This page records a search for the thickness of a hydrogen-capped film with (111) faces that gives C (diamond) a minimum direct gap of 3.017 eV, within 0.010 eV. All runs were made with LDA in ABINIT. The calculations were done on structures that had previously been relaxed with PBEsol. Only the settings 4.1, 8.2, 12.3 and 16.4 Å can be used for the runs.

A first run at 12.3 Å gives 2.788 eV. The result is too low, and the direction cannot be told from a single run. At 16.4 Å, 2.726 eV is then found. The value moved away from the target. A run on the other side, at 8.2 Å, gives 2.854 eV. The search is continued in the same direction, to 4.1 Å. This gives 3.020 eV. With this, the target of 3.017 eV is met within the tolerance, and the search is ended.

The runs described in this section are listed below in chronological order.

| thickness (Å) | minimum direct gap (eV) |
|---|---|
| 12.3 | 2.788 |
| 16.4 | 2.726 |
| 8.2 | 2.854 |
| 4.1 | 3.020 |